Screening crystals of space group Cmc2_1 for a target band gap

Goal: a band gap of 3.3 eV, within 0.1 eV, among 8 crystals of space group Cmc2_1. One candidate per run, calculated with r2SCAN+SOC in the unnamed code. The structures were relaxed beforehand with r2SCAN.

Each candidate is listed with its known mean atomic mass:

```
candidate,mean atomic mass (u)
CuPtAsS2,80
Mg2AsN3,28
TaNbN2,75
Mg2PN3,20
Mg2SbN3,35
La2Ti2O7,44
MgZn2O3,34
MgZn2Te3,90
```

Among crystals of space group Cmc2_1, earlier results show that a higher mean atomic mass mostly goes with a smaller band gap. This guides the choice of candidates. MgZn2O3 comes first and gives 1.9 eV. This is too low, so the next candidate has a lower mean atomic mass: Mg2PN3, with 20 u. It gives 4.3 eV. The last two results give a linear estimate of about 26 u for the mean atomic mass, so Mg2AsN3, at 28 u, is next. It gives 3.3 eV. This crystal is the one sought, and the search ends.